To find the pressure giving NaCNO (R3m) an effective hole mass of 2.131 mₑ (tolerance 0.030 mₑ), a series of r2SCAN+rVV10 calculations was run in VASP 6.6.1. Runs are limited to 0, 2.5, 5, 7.5 and 10 GPa.

The search starts at 0 GPa, with a result of 2.204 mₑ.

The first run used a setting at one end of the range, and its result was too high. Only settings on one side of it remain, so 2.5 GPa is run next. It gives 2.033 mₑ.

The target of 2.131 mₑ falls between the results for 0 GPa and 2.5 GPa, which are neighbouring settings, but neither result is within the tolerance. No available setting meets the target. The nearest result is 2.204 mₑ, from 0 GPa. A straight line between the two results gives 2.131 mₑ at about 1.1 GPa.